At which biaxial strain in the (010) plane does the strain normal to the plane of MoTeO6 (Pmn2_1) reach −2.202 %, within 0.200 %? To answer this, we ran rev-vdW-DF2 calculations in VASP 6.6.1. Runs exist for -2, -1, +1 and +2 % and for no other settings.

The search begins at −2 %, with a result of 2.659 %. So far the result is too high. We know that a crystal that is stretched in a plane usually gets thinner across it, so the search moves to +1 %. That run gives −1.146 %.

From the last two runs, a linear estimate gives roughly +1.8 %. The next run is at +2 %, the nearest available, and gives −2.183 %. It is within the tolerance, so the search is done after three runs.